# Searching crystals of space group P3m1 for a wanted effective electron mass

The task is to find a crystal with an effective electron mass of 0.38 mₑ among 12 crystals of space group P3m1. A result within 0.02 mₑ counts. We run r2SCAN+rVV10 in VASP, one candidate at a time. We already know the minimum direct gap of every candidate from earlier calculations. Here they are.

```
candidate   minimum direct gap (eV)
LaScO3                         4.19
GeBiSb3S7                      0.63
ScGeBi3Se7                     0.92
HfPI                           2.34
ScGeBi3S7                      1.16
MgHfGe2O5                      1.43
SiSeS                          1.78
W2MoO6                         1.36
W2Mo2Se7S                      0.79
ScGeBi3Te7                     1.05
GaBN2                          1.11
SnPBr                          1.34
```

In earlier results for crystals of space group P3m1, minimum direct gap and effective electron mass mostly rise together. So we pick candidates by their minimum direct gap. Our first calculation is for HfPI. It gives 0.74 mₑ. Too high, so the next pick has a smaller minimum direct gap. That is ScGeBi3Se7, at 0.92 eV, and it comes out at 0.20 mₑ. Draw a straight line through the last two results. It puts the target at a minimum direct gap of about 1.39 eV. Of the candidates left, W2MoO6 comes nearest, at 1.36 eV. It gives 0.63 mₑ. A linear estimate gives a minimum direct gap of about 1.10 eV. We choose GaBN2, whose minimum direct gap of 1.11 eV is the closest remaining. The calculation gives 0.38 mₑ. We have found the crystal we were looking for. The search is over.